At what thickness of a film with (100) faces does the work function of GaSb (I-4m2) reach 4.261 eV, within 0.010 eV? We answer this with PBEsol calculations in GPAW. Runs are limited to 8.2, 10.9, 13.6 and 16.3 Å, and no intermediate settings are available.

At 10.9 Å, the starting point, the result is 4.415 eV. As the result is too high and the direction of change is not yet known, a second calculation follows at 13.6 Å. It yields 4.363 eV. The direction was correct, but the step was not large enough, so a run at 16.3 Å follows. It yields 4.267 eV. The target value is thus reached within the tolerance, and the search ends at this point.